### A target ionisation energy among sheets that contain germanium

We ask which of 8 sheets that contain germanium has an ionisation energy of 5.363 eV, within 0.040 eV. We compute the ionisation energy for one candidate at a time with HSE06 in VASP 6.6.1. Before computing these properties, we relaxed each structure with rev-vdW-DF2. Previous calculations provide the band gap for all candidates. The table below collects them.

| candidate | form | band gap (eV) |
|---|---|---|
| GeTe | single layer | 0.5 |
| GeBi2Te4 | 2 layers | 1.0 |
| GeSnS3 | 2 layers | 2.3 |
| Sc2Ge2S5 | 2 layers | 1.4 |
| GeSb2Te4 | 2 layers | 0.6 |
| TiGeO3 | 2 layers | 2.4 |
| GePbPBr | single layer | 1.2 |
| GeC | single layer | 2.9 |

In earlier results for sheets that contain germanium, a larger band gap usually accompanies a higher ionisation energy. Candidates are chosen with this in mind.

The first candidate is GeBi2Te4. Its ionisation energy comes out as 5.166 eV.

The value lies below the target, so we move to a larger band gap. Sc2Ge2S5 has 1.4 eV and gives 6.222 eV.

We draw a straight line through the last two results. It places the target near a band gap of 1.1 eV. The nearest remaining candidate, GePbPBr at 1.2 eV, gives 5.518 eV.

A total of three runs did not yield the wanted crystal. The search rule, together with these results, points to a band gap between 1.0 eV and 1.2 eV. None of the untried candidates has a band gap within these bounds. The result closest to the target was that of GePbPBr, at 5.518 eV.